We want the share of Al replaced by In at which AlSiCN (P3m1) has a lattice parameter a of 3.0887 Å, give or take 0.0080 Å. The runs below use MACE-MPA-0+D3(BJ) in MACE. The choice is limited to 0, 33.3, 66.7 and 100 %, so any answer has to be one of those.

A first calculation at 33.3 % comes out at 3.1501 Å.

Too high, but a single run doesn't show the trend. A second run at 0 % gives 3.0886 Å. That is within the tolerance, so the search stops here.